For Zr3HfO8 (Amm2), I searched for the biaxial strain in the (001) plane that sets its in-plane stress to 8.024 GPa, within 0.900 GPa, using PBEsol in VASP. Only the following settings could be computed: -1.5, -0.75, +0.75 and +1.5 %.

My first run, at +0.75 %, gives 4.401 GPa. So far the value was too low. It is well established that more stretching needs more tensile stress, so the next setting to try was +1.5 %, and it gave 8.429 GPa.

So +1.5 % does it, giving 8.429 GPa. The search needed two runs. An interpolation between the runs suggests that exactly 8.024 GPa is reached near +1.425 %.